Zr4Hf3N7 (C2/m): the biaxial strain in the (100) plane for a given volume per atom

This search looks for the biaxial strain in the (100) plane that gives Zr4Hf3N7 (C2/m) a volume per atom of 11.943 Å³ ± 0.020 Å³. The runs are made with PBE in VASP. The available settings are limited to 0, +1, +2 and +3 %.

The first run is at +2 % and gives 12.226 Å³. So far the value is too high. It is known that stretching a crystal usually gives it more volume. This points to 0 % as the next setting. The result is 11.934 Å³. This is within the tolerance. The search ends. For exactly 11.943 Å³, interpolation between the runs gives about +0.06 %.